For In3Ag (I4/mmm), I searched for the biaxial strain in the (001) plane that gives a volume per atom of 22.876 Å³ within 0.050 Å³, using calculations with PBEsol in VASP. The settings available to me were -2, -1, 0, +1 and +2 %, and no others.

For a starting point I chose 0 %. This gave 22.597 Å³.

The value so far was too low. Since stretching a crystal usually gives it more volume, I moved to +1 %, which gave 22.874 Å³.

Since this lies within the tolerance, I took it as the final result and stopped.